Search for a target elastic constant C12 among crystals of space group P3m1

Among 11 crystals of space group P3m1, a crystal with an elastic constant C12 of 79 GPa, within 7 GPa, is sought. Candidates are calculated one after another with MACE-MPA-0, using MACE 0.3.16. The following table gives, for each candidate, the mean nearest-neighbour distance taken from earlier calculations.

\begin{tabular}{lr}
\hline
candidate & mean nearest-neighbour distance (Å) \\
\hline
NiCuRu2 & 2.562 \\
Ga6Sb5As & 2.633 \\
V7GeSnC7 & 2.003 \\
Al3CoAg2 & 2.601 \\
Ti2TaCN2 & 2.179 \\
Hg2SeS & 2.633 \\
CoIrRu2 & 2.601 \\
Ni2Pt2MoSi4 & 2.382 \\
AuPd2SnSb & 2.730 \\
Al7Co4Cu3 & 2.462 \\
CoNi2Ir3Si3 & 2.349 \\
\hline
\end{tabular}

Earlier results for crystals of space group P3m1 show that those with a larger mean nearest-neighbour distance mostly have a lower elastic constant C12. This guides the choice of candidates.

1. Beginning with Ga6Sb5As, the calculation yields an elastic constant C12 of 32 GPa.
2. Because the result lies below the target, the choice falls on a crystal with a smaller mean nearest-neighbour distance, namely Al7Co4Cu3 (2.462 Å). The calculated value is 95 GPa.
3. On a linear estimate from the last two results, the target corresponds to a mean nearest-neighbour distance of about 2.505 Å. The nearest remaining candidate is NiCuRu2, with 2.562 Å. It gives 146 GPa.
4. The value for NiCuRu2 lies further from the target than before, although the rule of thumb suggested otherwise. Factors other than the mean nearest-neighbour distance therefore play a role. The search is continued. To bring the result down, a candidate with a larger mean nearest-neighbour distance is needed. The next calculation is for Al3CoAg2, with a mean nearest-neighbour distance of 2.601 Å, and gives 78 GPa.

The result matches the target of 79 GPa within the tolerance, so this crystal is the one sought, found after four runs.